Our goal is a crystal with a Debye temperature of 237.66 K, within 10.00 K, among 10 crystals that contain silicon. With SevenNet-l3i5 in SevenNet, we calculate one candidate at a time until we find one.

The mean atomic mass of every candidate is known in advance and is given in the following table.

| candidate | mean atomic mass (u) |
|---|---|
| Si16Ge3C (P1) | 34 |
| CrFeCo6Si8 (R3) | 43 |
| HfSiO4 (Cmmm) | 45 |
| PdPtSi (half-Heusler) | 110 |
| Si4Ge3C (P-43m) | 43 |
| NiPtRu2Si8 (R3m) | 57 |
| Hf4SiGeN8 (C2/m) | 66 |
| ZrW2Si2 (I4/mmm) | 103 |
| Zn4SiS6 (Cc) | 44 |
| TiCoNiSi6 (Imm2) | 37 |

For crystals that contain silicon, earlier results suggest that a higher mean atomic mass mostly goes with a lower Debye temperature. This trend helps us decide which candidate to try next. We begin the search with HfSiO4, obtaining a Debye temperature of 639.61 K. The result lies above the target. Following the rule of thumb, we pick a crystal whose mean atomic mass is higher, namely PdPtSi (110 u), and obtain 239.31 K. That makes this crystal the one sought, and no further candidates need to be checked.